How the in-plane stress of ZrTi3Se8 (P-4m2) depends on biaxial strain in the (100) plane: status of the search

My target is an in-plane stress of 0.82 GPa for ZrTi3Se8 (P-4m2), with a tolerance of 0.20 GPa. I vary the biaxial strain in the (100) plane and calculate each setting with GFN1-xTB in tblite 0.8.0. My runs are restricted to -2, -1, +1 and +2 %.

At +2 % I get 1.64 GPa. The value so far was too high. Since more stretching needs more tensile stress, I moved to -1 %, on the side this points to, and obtained -1.03 GPa. On a linear estimate through the last two runs, the target lies at about +1.1 %. I used +1 %, the nearest available, and obtained 0.88 GPa. Since this is within the tolerance, no further runs were needed.